Which strain along [11-20] under uniaxial stress brings the uniaxial stress of SiTe2 (CdI2 type) to -0.923 GPa, within 0.100 GPa? Calculations with r2SCAN+D3(BJ), done in the unnamed code, settle this. The choice of setting is limited to -2, -1, +1 and +2 %.

First run at -1 %. Result: -0.507 GPa.

Result so far: too high. From physics, more stretching needs more tensile stress. The search therefore continues with -2 %, which gives -1.169 GPa. The search ends without a match. The target -0.923 GPa lies between the results for -2 % and -1 %. These are neighbouring settings. Both results miss the tolerance. Setting -2 % comes closest, at -1.169 GPa. Linear interpolation gives about -1.6 %.